The aim is to find which of 16 crystals of space group Pmm2 has a density of states near the Fermi level of 0.89 states/eV per atom, within 0.04 states/eV per atom. The density of states near the Fermi level is calculated for one candidate at a time with AM05 in VASP.

The table below lists the mean nearest-neighbour distance of each candidate as obtained in earlier calculations.

\begin{tabular}{lr}
\hline
candidate & mean nearest-neighbour distance (Å) \\
\hline
TaNbIrRu5 & 2.715 \\
GeSnPbC & 2.360 \\
BSi2N & 1.780 \\
FeCo2Pd3 & 2.535 \\
TaNbRhRu5 & 2.709 \\
AlGaSbN & 2.132 \\
Ge7Pb & 2.507 \\
TaGeSnC & 2.235 \\
TaNbPtRu5 & 2.710 \\
Au3Sb & 2.877 \\
TaNbCoRu5 & 2.664 \\
CoCu2Ag & 2.529 \\
AlGaAsN & 2.092 \\
TaNbN2 & 2.205 \\
CoNiSiGe & 2.352 \\
YTlCdN2 & 2.439 \\
\hline
\end{tabular}

In selecting candidates, use was made of the observation that crystals of space group Pmm2 with a larger mean nearest-neighbour distance mostly have a higher density of states near the Fermi level, according to earlier results. For the first candidate, CoNiSiGe, the density of states near the Fermi level comes out as 0.52 states/eV per atom. The result lies below the target, so TaNbCoRu5, whose mean nearest-neighbour distance is larger at 2.664 Å, is calculated next. It yields 1.10 states/eV per atom. By a straight line through the last two points, the target corresponds to a mean nearest-neighbour distance of about 2.551 Å. FeCo2Pd3, with 2.535 Å, is the closest of the remaining crystals and gives 1.00 states/eV per atom. A linear estimate from the last two results places the target near a mean nearest-neighbour distance of 2.393 Å. The closest remaining candidate is GeSnPbC (2.360 Å), which gives 0.35 states/eV per atom. A straight line through the last two results puts the target at a mean nearest-neighbour distance of about 2.505 Å. Of the remaining candidates, Ge7Pb comes nearest, with 2.507 Å, and gives 0.08 states/eV per atom. For Ge7Pb, the value departs from the target against the expected trend. This shows that other factors besides the mean nearest-neighbour distance play a part. The search continues. To raise the result, a candidate with a larger mean nearest-neighbour distance is selected: CoCu2Ag (2.529 Å), giving 0.89 states/eV per atom. Its value lies within the tolerance, and it is thus the crystal sought.